The question was at which pressure the mean nearest-neighbour distance of Cu5W (P6_322) comes to 2.537 Å, within 0.002 Å. I answered it by calculations with WC in GPAW. Only the settings 0, 3, 6, 9 and 12 GPa can be run, and no values in between.

The first run, at 0 GPa, gave 2.562 Å. With the result too high, I relied on the fact that pressure usually brings the atoms closer together. That points towards 3 GPa, which gave 2.548 Å. Drawing a straight line through the last two results, one arrives at about 5.4 GPa. The closest setting available is 6 GPa, and it gave 2.536 Å. As this is within the tolerance, no further runs were needed. The search took three runs in total.

I have collected all of these runs in the following table, in chronological order.

```
pressure (GPa)	mean nearest-neighbour distance (Å)
0	2.562
3	2.548
6	2.536
```